### Band gap across crystals of space group P3m1: finding a match to the target

Among 11 crystals of space group P3m1, I looked for one with a band gap of 1.412 eV (within 0.080 eV), calculating the candidates one after another with SCAN in GPAW. These calculations start from structures that had already been relaxed with PBEsol.

The table below gives the mean atomic mass of each candidate, which is already available.

```
candidate,mean atomic mass (u)
Co2Pt2SiGe,101
LuZnAgP2,82
MgZnSe2,62
GaInBSb3,93
GaInBP3,48
Mg4TeSeS2,46
AlGaBi2,129
YGaN2,47
GaIn2N3,57
GaInAsN,68
GaInBAs3,70
```

Earlier results for crystals of space group P3m1 show that those with a higher mean atomic mass mostly have a smaller band gap, which helps guide the choice of the next candidate.

First up is GaIn2N3, with a result of 0.227 eV. The result is too low, so a crystal whose mean atomic mass is lower comes next. That is Mg4TeSeS2 (46 u), which gives 1.926 eV. From a straight line through the last two points, the target should lie at a mean atomic mass of around 49 u. GaInBP3, at 48 u, is the closest of those left and gives 0.471 eV. That is too low, so the next candidate should have a mean atomic mass that is lower: YGaN2, with 47 u. It gives 1.243 eV. Going by the results so far and the rule that guided the search, the crystal we want should have a mean atomic mass somewhere between 46 u and 47 u, but none of the candidates still untried falls in that range. The closest result came from YGaN2, at 1.243 eV, so this is where the search ends after four runs.